**Search over pressure for a chosen density of NaCl (rock salt)**

This section searches for the pressure at which NaCl (rock salt) has a density of 2.373 g/cm³, within 0.020 g/cm³. The runs use PBEsol in VASP. At present, the runs are limited to 0, 2, 4, 6 and 8 GPa.

The search opens with a run at 0 GPa, which gives 2.217 g/cm³. So far the result is too low, and pressure raises the density. This points to 2 GPa as the next setting. It gives 2.365 g/cm³. This is within the tolerance, so the search ends here.